Zr4HfO10 (I4/m): finding the biaxial strain in the (100) plane for a given minimum optical phonon frequency

We seek the biaxial strain in the (100) plane at which Zr4HfO10 (I4/m) has a minimum optical phonon frequency of 61.1 cm⁻¹ (tolerance 3.0 cm⁻¹). The minimum optical phonon frequency is calculated with SevenNet-l3i5, using SevenNet. The available settings are 0, +0.5, +1 and +1.5 %. Runs cannot be performed anywhere else.

Run 1 at 0 %: 91.0 cm⁻¹. The first run, at the outermost setting, gave a value that is too high. With that, the search can only move in one direction. Next comes +0.5 %, with a result of 79.2 cm⁻¹. A straight line through the last two runs reaches the target at about +1.27 %. The nearest available setting is +1.5 %, which gives 38.0 cm⁻¹. A linear estimate from the last two runs puts the target near +0.94 %. We take the closest setting, +1 %, and obtain 62.9 cm⁻¹. This is within the tolerance of the target, so the search ends here.